The aim is to find the pressure at which BaSrHf2O6 (P4/mmm) has a density of 7.930 g/cm³ within 0.020 g/cm³, using PBE calculations in VASP 6.6.1. Runs are available only at 0, 3, 6 and 9 GPa.

At 0 GPa, the starting point, the result is 7.787 g/cm³. The result so far is too low. Since pressure raises the density, the next run uses 6 GPa, which gives 8.061 g/cm³. A straight line through the last two runs reaches the target at about 3.1 GPa. The nearest available setting, 3 GPa, gives 7.928 g/cm³. The search is complete after three runs, since this value is within the tolerance.